The question is which of 10 crystals that contain sulfur has a maximum zone-centre phonon frequency without LO shift of 283 cm⁻¹, within 6 cm⁻¹. We calculate the maximum zone-centre phonon frequency without LO shift for one candidate at a time, with PET-MAD-S 1.6+D3(BJ) in UPET.

We begin from values obtained in earlier calculations. The volume per atom of each candidate is shown below.

```
candidate          volume per atom (Å³)
WMoSe3S (Pmn2_1)                 20.081
W2SnSe2S4 (Cm)                   20.635
Nb2Sn3S10 (C2/m)                 22.122
ZrHf3Se7S (Cm)                   24.916
Bi6Te3Se4S2 (P-1)                30.110
Ga4TeSe2S (P3m1)                 24.953
PdPt3S8 (R-3m)                   18.933
In8Te2Se5S (P3m1)                30.441
In4Se3S (Cm)                     28.513
Mo4Te2Se3S3 (Pm)                 20.689
```

Among crystals that contain sulfur, a larger volume per atom mostly goes with a lower maximum zone-centre phonon frequency without LO shift, as earlier results show. We use this to choose which candidate to calculate.

The first candidate is W2SnSe2S4. Its maximum zone-centre phonon frequency without LO shift comes out as 412 cm⁻¹. Too high. The next candidate should have a larger volume per atom, so we take In4Se3S, whose volume per atom is 28.513 Å³. Result: 284 cm⁻¹. This value matches the target of 283 cm⁻¹, so the crystal is the one sought, and we stop here.